**A crystal among films that contain carbon with the target work function**

The question was which of these 10 films that contain carbon reaches a work function of 4.26 eV, give or take 0.05 eV. I worked through them one by one with PBEsol in GPAW 26.7.0. Earlier calculations give the mean nearest-neighbour distance for each candidate, as follows:

| candidate | crystal structure | film | mean nearest-neighbour distance (Å) |
|---|---|---|---|
| Ge3C(11-20) | P-6m2 | 3.6 Å | 2.0549 |
| HfTaNbC3(010) | Imm2 | 9.0 Å | 2.1617 |
| TiTaC2(10-10) | R-3m | 5.4 Å | 2.0149 |
| Nb2AlC(11-20) | P6_3/mmc | 4.6 Å | 2.2649 |
| TiC(110) | rock salt | 7.6 Å | 2.0993 |
| Ge5C3(010) | Cm | 8.4 Å | 1.8724 |
| Si5C(100) | Imm2 | 5.3 Å | 2.0255 |
| HfWC(11-20) | – | 8 Å, Hf at the surface | 2.1005 |
| Ta2NbC3(100) | C2/m | 6.7 Å | 2.1435 |
| Sc3CoC4(010) | Immm | 4.3 Å | 1.7692 |

I chose with one rule in mind: for films that contain carbon, earlier results show the mean nearest-neighbour distance and the work function mostly move in opposite directions, so a larger mean nearest-neighbour distance points to a smaller work function. The first candidate was Ta2NbC3(100). Its work function is 3.50 eV. Too low. Next I took TiTaC2(10-10), whose mean nearest-neighbour distance is smaller (2.0149 Å), and got 4.25 eV. So this one fits, and I did not need to look further.